A maximum gap near the Fermi level of 1.50 eV, within 0.06 eV, is the target. The 12 candidates are point defects in crystals that contain germanium, and each is calculated individually with r2SCAN in VASP.

The table below lists the distance to the site's neighbours for each candidate. The values come from earlier calculations.

| candidate | crystal structure | defect | mean distance to neighbours (Å) |
|---|---|---|---|
| Si2GeSn | R3m | As-doped, cell of 28 atoms | 2.436 |
| SiGe2 | P3m1 | Sb-doped, cell of 24 atoms | 2.609 |
| ZnGeAs2 | I-42d | Al-doped, cell of 32 atoms | 2.473 |
| MgGeAs2 | I-42d | In-doped, cell of 32 atoms | 2.616 |
| Si9Ge | I-4 | P-doped, cell of 30 atoms | 2.335 |
| SiGe3 | C2/m | In-doped, cell of 32 atoms | 2.563 |
| SiGe | P-6m2 | 4.17% P | 2.370 |
| Ge2SiN4 | I-42d | B-doped, cell of 28 atoms | 1.597 |
| Si5Ge3 | Pm | As-doped, cell of 32 atoms | 2.451 |
| Si2GeSnO8 | Pm | 12.5% F | 2.181 |
| GeC | P3m1 | P-doped, cell of 30 atoms | 2.256 |
| Ge2Sn2Te3Se | Cm | 8.33% Br | 3.233 |

Earlier results for point defects in crystals that contain germanium point to a relation between distance to the site's neighbours and maximum gap near the Fermi level. A larger distance to the site's neighbours mostly comes with a smaller maximum gap near the Fermi level. The search is guided by this relation.

The first candidate, SiGe with 4.17% P, gives 0.44 eV.

A result that is too low calls for a smaller distance to the site's neighbours. The candidate B-doped Ge2SiN4 has 1.597 Å. It yields 2.87 eV.

A straight line through the last two points indicates a distance to the site's neighbours of about 2.033 Å, and Si2GeSnO8 with 12.5% F, whose distance to the site's neighbours of 2.181 Å is the nearest among the rest, returns 1.48 eV.

The result meets the target of 1.50 eV within the tolerance. This crystal is the one sought, and the search ends after three runs.